Tuning the density of GaAlP2 (R3m) by biaxial strain in the (0001) plane

The workflow varies the biaxial strain in the (0001) plane for GaAlP2 (R3m). It stops when the calculated density is within 0.010 g/cm³ of 3.061 g/cm³. All runs use MACE-MPA-0 in MACE 0.3.16. Runs are possible only at the following settings: 0, +1.5, +3 and +4.5 %.

The starting setting is 0 %. The calculated value there is 3.161 g/cm³. The current value is too high. It is known that stretching a crystal usually lowers its density. The search therefore moves to +3 %, which gives 3.032 g/cm³.

The target lies between the results at 0 % and +3 %. The next run is at +1.5 %, between these two settings. It gives 3.096 g/cm³. The results for the neighbouring settings +1.5 % and +3 % enclose the target of 3.061 g/cm³. Both lie outside the tolerance. The workflow reports +3 % as the closest, with 3.032 g/cm³. A straight line through the two results crosses the target at about +2.3 %.